## Finding the share of Ti replaced by Hf that gives Ba2SrTi3O9 (Cmmm) a target density

At which share of Ti replaced by Hf does the density of Ba2SrTi3O9 (Cmmm) come to 8.134 g/cm³, within 0.100 g/cm³? Calculations with PBEsol+U in SIESTA answer this. At present, the runs are limited to 0, 33.3, 66.7 and 100 %.

A first calculation at 33.3 % yields 6.602 g/cm³. Too low so far. A single point cannot tell which way the value moves, so another run is made at 0 %, giving 5.735 g/cm³. Following a straight line through the last two points, the target should be reached near 92 %. At 100 %, the closest available setting, the result is 8.150 g/cm³. This is within the tolerance, so the search ends here.